A crystal with a chosen electron affinity from among films that contain indium

This search covers 13 films that contain indium and targets an electron affinity of 4.00 eV within 0.05 eV. The electron affinity is calculated for each candidate in turn, with PBEsol in Quantum ESPRESSO.

For each candidate, the band gap is already known from earlier calculations:

```
candidate           crystal structure                     film  band gap (eV)
AlGaIn2P4(010)                     Cm                    4.0 Å          1.930
ScInO3(0001)                      R-3                   14.4 Å          2.947
Al3Ga2InAs6(010)                   Cm                   18.3 Å          0.816
GaIn4As3P2(11-20)                 R3m                    4.2 Å          1.608
AlGaInP3(010)                      Cm                    7.9 Å          1.280
Ga2In2As3P(010)                    Cm                   10.3 Å          0.775
Ga2In3As5(11-20)                  R3m                    8.4 Å          0.965
In5Sb2P3(110)                       –  10 Å, Sb at the surface          0.250
ScAlInN3(010)                    Imm2                    6.7 Å          1.531
Al3In2As3P2(11-20)                R3m                    4.1 Å          1.832
GaInCu2O4(10-10)                P-3m1                    5.4 Å          0.540
AlGaIn4N6(010)                     Cm                   15.3 Å          0.663
In3AsPN(11-20)                   P3m1                    7.9 Å          0.633
```

Earlier results for films that contain indium show that those with a larger band gap mostly have a smaller electron affinity, which guides our choice among them.

1. The first result, for Al3In2As3P2(11-20), is 3.74 eV.
2. The result is below the target. Next is ScAlInN3(010), with a smaller band gap of 1.531 eV, giving 2.90 eV.
3. For ScAlInN3(010), the value went the wrong way despite its band gap, which shows that other factors matter too. The search goes on. Since the value falls short, we try In5Sb2P3(110), whose band gap is smaller at 0.250 eV. It gives 4.02 eV.

This crystal is the one we were looking for, and the search ends here after three runs.